Which biaxial strain in the (001) plane gives KNbO3 (cubic perovskite) a density of 4.51 g/cm³ within 0.01 g/cm³? Runs with LAK in VASP answer this. Only the settings -2, -1, 0, +1 and +2 % are available for runs.

First run at 0 % gives 4.60 g/cm³. As stretching a crystal usually lowers its density, a value that is too high points to +2 %. That run gives 4.46 g/cm³. A straight line through the last two results points to about +1.3 %. The nearest setting, +1 %, gives 4.53 g/cm³. Neither +1 % nor +2 %, the two settings whose results enclose 4.51 g/cm³, is within tolerance. +1 % is closer, giving 4.53 g/cm³. A straight line between them places the target at approximately +1.3 %.

The table lists every run in the order performed.

```
strain (%)	density (g/cm³)
0	4.60
2	4.46
1	4.53
```